We searched 12 crystals that contain silver for a maximum zone-centre phonon frequency without LO shift of 259.26 cm⁻¹ within 6.00 cm⁻¹, calculating one candidate at a time with PET-OMat-S in UPET 0.3.1.

Earlier calculations give the mean nearest-neighbour distance of each candidate:

| candidate | structure | mean nearest-neighbour distance (Å) |
|---|---|---|
| AlCoAgIr | F-43m | 2.645 |
| FeAgPd6 | P4/mmm | 2.735 |
| CoAg2Au | Pmm2 | 2.805 |
| Ag6MoSiO8 | R3 | 1.893 |
| TiCoCuAg | P4mm | 2.564 |
| InAgAu2Sn | P3m1 | 2.813 |
| AlAgTe2 | P-3m1 | 2.898 |
| NiAg3 | P-6m2 | 2.735 |
| AgW | Cmmm | 2.698 |
| MgAgSb | half-Heusler | 2.838 |
| CuAgAs2Se2 | Pmn2_1 | 2.452 |
| AlCuAg | P3m1 | 2.619 |

Among crystals that contain silver, a larger mean nearest-neighbour distance has mostly gone with a lower maximum zone-centre phonon frequency without LO shift in earlier results. The choice follows this.

First up is FeAgPd6: 210.16 cm⁻¹.

Since the value is too low, we pick AlCoAgIr with its smaller mean nearest-neighbour distance (2.645 Å) and obtain 260.82 cm⁻¹.

That matches 259.26 cm⁻¹ within tolerance, and this crystal is the one looked for, found after two runs.